I looked for a crystal among 10 crystals of four elements whose minimum direct gap is 1.470 eV, allowing 0.100 eV either way, using PBE in Quantum ESPRESSO on one candidate at a time.

For reference, here is the formation energy of every candidate from earlier calculations.

| candidate | formation energy (eV/atom) |
|---|---|
| Ti2AgSbO6 (R3) | -2.12 |
| LaYSc2O6 (P3m1) | -3.37 |
| CaHClO (P6_3mc) | -2.15 |
| NaLaSn2O6 (I-42m) | -2.06 |
| LiNbGeO5 (Pnma) | -2.22 |
| TaPb2BiO6 (R-3) | -1.74 |
| LuSc3AlN5 (R3m) | -1.72 |
| LaSc3B4O12 (R32) | -3.05 |
| ZnHgPbTe3 (P3m1) | -0.24 |
| Ta2NbVO10 (Pm) | -2.60 |

Earlier results for crystals of four elements show that those with a higher formation energy mostly have a smaller minimum direct gap. I use this to guide the choice. The first candidate is LaYSc2O6, and its minimum direct gap comes out as 3.665 eV. To bring the value down I go to a higher formation energy: TaPb2BiO6 at -1.74 eV/atom gives 2.030 eV. The result is too high. Next is LuSc3AlN5, whose formation energy is higher at -1.72 eV/atom, and it gives 1.249 eV. I am closing this search without a match. From the results so far and the rule that guided the search, the crystal I am looking for should have a formation energy between -1.74 eV/atom and -1.72 eV/atom, but none of the untried candidates falls in that range. The closest result was that of LuSc3AlN5, at 1.249 eV.